Searching crystals that contain tellurium for a wanted effective hole mass

This entry follows a search among 13 crystals that contain tellurium for an effective hole mass of 0.31 mₑ, to within 0.03 mₑ. Each candidate was calculated in turn with r2SCAN in the unnamed plane-wave code. The table lists the minimum direct gap of the candidates, as obtained in earlier calculations.

| candidate | minimum direct gap (eV) |
|---|---|
| La4TeSO4 (Cmmm) | 2.85 |
| ZnCdTe2 (P-4m2) | 1.35 |
| ZnAg2GeTe4 (I-4) | 0.41 |
| Hf4TeSe2S5 (Cm) | 0.32 |
| Zn3Te2Se (Imm2) | 1.59 |
| Zn6TeSe5 (P3m1) | 1.00 |
| LiYTe2 (R3m) | 2.35 |
| Mg2AlAuTe4 (I-42m) | 1.66 |
| BaLiScTeO6 (F-43m) | 1.83 |
| YInTeSe (Ima2) | 0.81 |
| ZnCd2Te3 (Imm2) | 1.28 |
| Cd6TeSe3S2 (P2) | 0.53 |
| MgZn2Te3 (Imm2) | 2.12 |

Earlier data on crystals that contain tellurium point the way here. Those with a larger minimum direct gap mostly show a larger effective hole mass.

The search begins with YInTeSe, which gives 0.23 mₑ.

The value falls short, which points to a crystal with a larger minimum direct gap. Next is Zn6TeSe5 (1.00 eV), giving 0.33 mₑ.

So this is the crystal we were after, and no further candidates need checking.